At which pressure does PaRbF6 (Cmme) reach a minimum direct gap of 7.251 eV, within 0.009 eV? PBE0 calculations in VASP 6.6.1 answer this. All structures had been relaxed with r2SCAN+D3(BJ) first. Only the settings 0, 2.5, 5 and 7.5 GPa are available for runs.

First, at 0 GPa, the result is 7.304 eV. Since the first run, at an end setting, already gave a value that is too high, only one side is left. Next: 5 GPa, giving 7.195 eV. Drawing a straight line through the last two results gives roughly 2.4 GPa. The closest setting, 2.5 GPa, yields 7.248 eV. This matches 7.251 eV within the tolerance. The search ends after three runs.